For Sr4Ti3O10 (I4/mmm), I need the strain along [100] under uniaxial stress that brings the transverse strain to 0.218 %, within 0.040 %. The runs use PET-OMat-S in UPET. I can only run the calculation at -1.6, -0.8, +0.8 and +1.6 %.

The first run, at +1.6 %, gives -0.373 %. I need to correct a value that is too low. Given that a crystal that is stretched in one direction usually shrinks across it, the setting to try is +0.8 %. It yields -0.190 %. A linear estimate gives about -0.98 %. I take -0.8 %, the nearest setting, and get 0.193 %. That is within the tolerance, so I stop here.